Target density for ZrN (rock salt): search over biaxial strain in the (001) plane

For ZrN (rock salt), the biaxial strain in the (001) plane giving a density of 7.248 g/cm³ within 0.020 g/cm³ is located by calculations with PBEsol in VASP. Calculations are available only at the following settings: -1.2, 0, +1.2 and +2.4 %.

At 0 %, the first run yields 7.399 g/cm³. It is known that stretching a crystal usually lowers its density. As the value was too high, the search moved to +1.2 %, and the result was 7.255 g/cm³. The result agrees with the target of 7.248 g/cm³ within the tolerance, so no further runs were made.